The aim is to find the biaxial strain in the (001) plane at which the mean nearest-neighbour distance of SnO2 (rutile) reaches 2.0614 Å, within 0.0010 Å. Calculations with MACE-MPA-0 in MACE are used to answer this. Calculations are available only at the settings -1.5, -1, -0.5 and 0 %.

The initial run is made at 0 % and gives 2.0861 Å.

At this stage the value was too high. It is known that stretching a crystal usually moves its atoms apart. The search therefore turned to -0.5 %, and the result was 2.0809 Å.

Since the previous step was in the right direction but too short, the search goes further, to -1 %, where the result is 2.0709 Å.

From the last two runs, a linear estimate puts the target at roughly -1.47 %. At -1.5 %, the nearest setting available, the result is 2.0611 Å.

This is close enough to the target of 2.0614 Å, and the search stops.